We look for the pressure that gives BaNaNbBiO6 (F-43m) a volume per atom of 14.219 Å³, within 0.060 Å³, using PBEsol calculations in Quantum ESPRESSO. You may choose from 0, 4, 8, 12 and 16 GPa, and no other settings are possible.

Starting at 16 GPa, the result is 13.284 Å³. So far the result is too low, and it is known that pressure lowers the volume per atom. The search therefore continues with 8 GPa and obtains 13.842 Å³. Drawing a straight line through the last two results gives an estimate of about 2.6 GPa. We run at 4 GPa, the nearest available setting, and get 14.179 Å³. Since this is within the tolerance, no further runs are needed. In total the search took three runs.

In the table that follows, the runs described above are given in the same order as they were run.

```
pressure (GPa)  volume per atom (Å³)
16                            13.284
8                             13.842
4                             14.179
```